### Finding the strain along [1-100] under uniaxial stress at which ScInN2 (P3m1) reaches a given transverse strain

The task is to find the strain along [1-100] under uniaxial stress at which ScInN2 (P3m1) has a transverse strain of -0.8 %, within 0.1 %, using MACE-MPA-0+D3(BJ) in MACE 0.3.16. Calculations are available only at the following settings: -2, -1, +1 and +2 %.

A first run is made at -2 %. It gives 0.7 %. Because a crystal that is stretched in one direction usually shrinks across it and the value so far is too high, -1 % is the setting to try next. It gives 0.4 %. Drawing a straight line through the last two results puts the target near +3.0 %. At +2 %, the nearest setting, the value is -0.8 %. This is within the tolerance, which ends the search after three runs.